## Finding the biaxial strain in the (110) plane that gives V2CN (P4/mmm) a target Fermi velocity

Which biaxial strain in the (110) plane brings the Fermi velocity of V2CN (P4/mmm) to 4.769 ×10⁵ m/s, within 0.010 ×10⁵ m/s? Calculations with r2SCAN in VASP 6.6.1 can answer this. The available settings are limited to -2.4, -1.6, -0.8 and 0 %, so the answer has to be taken from among these.

At 0 %, the calculation gives 4.674 ×10⁵ m/s. An extreme setting was used first, and the value it produced is too low. The remaining options are all on one side, so the next run is at −1.6 %, with the result 4.848 ×10⁵ m/s. A straight line through the last two runs reaches the target at about −0.87 %. The nearest available setting is −0.8 %, which gave 4.773 ×10⁵ m/s. This agrees with 4.769 ×10⁵ m/s within the tolerance, so no further runs are needed.